For PdTe2 (CdI2 type), we searched for the biaxial strain in the (0001) plane that brings the volume per atom to 25.08 Å³, allowing a deviation of 0.05 Å³, using PBE as implemented in VASP. Runs are available at -2, -1, 0, +1 and +2 % and at no other settings.

Beginning at 0 %, we find 25.29 Å³. The value so far is too high. Since stretching a crystal usually gives it more volume, the next run moved to −1 %, which gave 25.07 Å³. This is within the tolerance of the target value, so the search ends here after two runs. If we interpolate between the calculated points, a value of exactly 25.08 Å³ corresponds to about −0.95 %.